Which pressure gives TaNbRu2 (P4mm) a density of 12.90 g/cm³, to a tolerance of 0.02 g/cm³? Runs with PBEsol in the unnamed plane-wave code settle the question. Runs can be performed only at 0, 2, 4 and 8 GPa.

At 0 GPa, the starting point, the result is 12.69 g/cm³.

It is known that pressure raises the density. With the current value too low, the appropriate next setting is therefore 4 GPa, giving 12.89 g/cm³. With 12.89 g/cm³ at 4 GPa, the result is within tolerance, and the search ends after two runs.